# Point defects in crystals that contain niobium: looking for a chosen change in volume per atom

The aim is to find, among 11 point defects in crystals that contain niobium, one whose change in volume per atom is −2.5 % to within 0.3 %. Each candidate is calculated in turn with optB88-vdW, using CP2K.

We already have the distance to the site's neighbours for all candidates from earlier calculations. Here they are:

```
candidate   crystal structure                                                              defect  mean distance to neighbours (Å)
NbSnS4                  P-3m1                                          Ga-doped, cell of 24 atoms                           2.4813
NbSiC2                   P3m1                                                               25% N                           2.0517
TaNbS8                   P422                                                            12.5% Se                           2.3718
Nb2AlMo2C3           P6_3/mmc                                                               25% W                           2.0972
NbMoS4                  P-6m2  Re-doped, +3% biaxial strain in the (0001) plane, cell of 24 atoms                           2.4316
NbWSe4                  P-6m2                                                               25% P                           2.4245
YNbNi2Sn2                 R3m                                          Ba-doped, cell of 24 atoms                           3.1707
NbSnSe2S2                P3m1                                          Ta-doped, cell of 24 atoms                           2.5781
NbW2MoS8                P-6m2                                                            12.5% Sb                           3.0385
NbMoSe4                 P-6m2                                                            6.25% Sb                           2.7835
Nb3Sn                   Pm-3n                                                            16.7% Zr                           3.1490
```

For point defects in crystals that contain niobium, earlier calculations suggest that the distance to the site's neighbours and the change in volume per atom tend to rise together: a larger distance to the site's neighbours mostly means a larger change in volume per atom. That guides which candidate to try. To start, we calculate NbW2MoS8 with 12.5% Sb and get 4.0 %. The result is too high, so the next distance to the site's neighbours should be smaller. Nb2AlMo2C3 with 25% W has 2.0972 Å. It gives −0.1 %. The value lies above the target, and NbSiC2 with 25% N, whose distance to the site's neighbours of 2.0517 Å is smaller, is tried next. The result is −2.5 %. This is the crystal we were looking for, so the search stops here.